At what pressure does the mean nearest-neighbour distance of Kr (fcc) reach 3.81 Å, within 0.04 Å? To be settled by PET-OMat-S+D3(BJ) calculations in UPET. Calculations are limited to the settings 0, 2, 4, 6 and 8 GPa.

Run 1, at 0 GPa, gives 4.19 Å. The result is too high, and pressure usually brings the atoms closer together. Moved to 2 GPa accordingly, which gives 3.81 Å. This is close enough to 3.81 Å, so the search ends here, after two runs.